Which of 10 films that contain magnesium has a surface energy of 2.08 J/m², within 0.07 J/m²? We calculate the surface energy one candidate at a time with PBEsol in VASP.

Earlier calculations give the mean nearest-neighbour distance of each candidate, listed below.

```
candidate         crystal structure    film  mean nearest-neighbour distance (Å)
MgZn3O4(010)                     Cm   4.9 Å                                 1.90
MgTa2O6(001)               P4_2/mnm   4.6 Å                                 1.87
MgSiN2(010)                  Pna2_1  12.9 Å                                 1.80
Mg3Cd(10-11)               P6_3/mmc   7.4 Å                                 2.98
MgHg2(100)                   I4/mmm   9.5 Å                                 2.91
MgGeN2(11-20)                  P3m1   4.8 Å                                 1.85
Sr2MgWO6(100)                  I4/m   8.3 Å                                 1.99
MgHg2Te3(100)                 I-4m2   9.2 Å                                 2.76
CaMgS2(11-20)                  R-3m   3.8 Å                                 2.46
MgZnCdTe3(10-10)             P6_3mc  11.6 Å                                 2.69
```

Earlier results for films that contain magnesium show that those with a larger mean nearest-neighbour distance mostly have a lower surface energy. This guides the choice of candidates.

1. A first run on CaMgS2(11-20) yields 0.73 J/m².
2. Since the result falls short, the next pick has a smaller mean nearest-neighbour distance: MgSiN2(010) at 1.80 Å, yielding 2.13 J/m².

The search is therefore over: this crystal meets 2.08 J/m².